Calculations at the PBE+D3(BJ) level in GPAW were used to locate the pressure at which HfCl3 (P6_3/mcm) attains a lattice parameter a of 6.155 Å, to within 0.010 Å. Runs can be carried out only at 0, 0.5, 1, 1.5 and 2 GPa, with no intermediate settings.

Starting at 0 GPa, we obtain 6.292 Å. With the current value too high, the choice of the next setting follows from the fact that pressure usually shortens the lattice parameters. Accordingly, 1 GPa is calculated next and yields 6.148 Å. The result lies close enough to 6.155 Å to fall within the tolerance, and no further runs are needed. By interpolating between the calculated points, we estimate that exactly 6.155 Å is reached near 0.951 GPa.